Among 12 films with (11-20) faces, one is sought whose electron affinity equals 2.19 eV to within 0.09 eV. Calculations with r2SCAN+rVV10 in VASP are made for a single candidate at a time. Each structure had already been relaxed with r2SCAN, and these calculations were performed on the resulting geometries.

The candidates and their band gap, as obtained in earlier calculations, are tabulated below.

```
candidate	crystal structure	film	band gap (eV)
Ge3Sn(11-20)	R3m	6.3 Å, H-capped	1.30
Mg2SeS(11-20)	–	8 Å, S at the surface	3.68
Al2GaN3(11-20)	P-3m1	8.7 Å	0.86
AlBSbN(11-20)	P3m1	5.1 Å	0.28
MgZnO2(11-20)	P3m1	9.8 Å	2.54
ScAl3N4(11-20)	P3m1	8.0 Å	2.89
Ca3SeS2(11-20)	P-6m2	8.0 Å	2.65
SiGeSn(11-20)	P3m1	4.2 Å, H-capped	2.16
CsLuS2(11-20)	R-3m	7.9 Å	2.84
SiGe2C(11-20)	P3m1	3.5 Å	0.19
AlBSb2(11-20)	R3m	8.0 Å	0.58
PdTeSe(11-20)	P3m1	3.9 Å	0.68
```

Among films with (11-20) faces, a larger band gap has mostly gone with a smaller electron affinity in earlier results. This trend is used to choose which candidate to try. A first calculation, for PdTeSe(11-20), returns 4.12 eV. With the value above the target, a candidate with a larger band gap is needed, and ScAl3N4(11-20) (2.89 eV) gives 2.23 eV. This crystal is therefore the one being looked for.